Exercise: which of 11 crystals of four elements has an extinction coefficient at 589 nm of 0.326, within 0.020? The extinction coefficient at 589 nm is calculated with TASK in VASP, one candidate at a time. The atomic positions and cells had already been relaxed with r2SCAN.

We already know the band gap of every candidate from earlier calculations. The values are as follows.

| candidate | structure | band gap (eV) |
|---|---|---|
| Zn3Hg2TeS4 | R3m | 0.000 |
| NbSnPb2O6 | P4/mmm | 0.000 |
| LuScC3N6 | Cm | 3.080 |
| AlGa4In3P8 | Pm | 1.842 |
| Mg2Zn3TeS4 | R3m | 1.657 |
| ZnCu2GeS4 | I-4 | 1.435 |
| AlGa4In3N8 | Pm | 1.728 |
| Ba2NbSnO6 | Fm-3m | 0.000 |
| La2AlInO6 | R-3 | 5.764 |
| La2ScAlO6 | R-3 | 5.558 |
| AlGa4In3Sb8 | Pm | 0.185 |

Among crystals of four elements, a larger band gap mostly goes with a lower extinction coefficient at 589 nm. This is known from earlier results, and it guides our choice.

First we calculate La2ScAlO6. This gives 0.000. This is too low. So we pick a crystal with a smaller band gap: AlGa4In3P8, with 1.842 eV. It gives 0.015. We are too low. A crystal with a smaller band gap should help. Zn3Hg2TeS4 has 0.000 eV and gives 0.329. This matches the target of 0.326, so this crystal is the answer.